The aim was to find which of 12 crystals of space group Cm that contain sulfur had a density of states near the Fermi level of 0.162 states/eV per atom, within 0.010 states/eV per atom. The density of states near the Fermi level was calculated with PBE+D3(BJ) in GPAW 26.7.0, one candidate at a time. Values of the volume per atom, taken from earlier calculations, were available for all candidates and are listed below.

```
candidate   volume per atom (Å³)
ReW2S6                    17.088
NbAsS4                    19.958
Ti2Se3S                   19.905
ReMoS4                    17.007
WSnS4                     20.027
Ti2TeSe2S                 21.259
NbSn2Se2S4                22.794
Ta2AsPS6                  19.791
Hf3Te2Se3S                25.485
ZrSnSe2S2                 23.751
NbWMoS6                   17.474
NbMoS4                    17.603
```

For crystals of space group Cm that contain sulfur, earlier results showed that the density of states near the Fermi level was mostly lower where the volume per atom was larger. The search made use of this.

1. The first candidate was ReMoS4, with a density of states near the Fermi level of 0.440 states/eV per atom.
2. This was too high, so a crystal with a larger volume per atom came next: ZrSnSe2S2, with 23.751 Å³. It gave 0.184 states/eV per atom.
3. The value lay above the target. Hf3Te2Se3S, with a larger volume per atom of 25.485 Å³, was calculated next and gave 0.170 states/eV per atom.

This crystal met the tolerance, and the search stopped after three runs.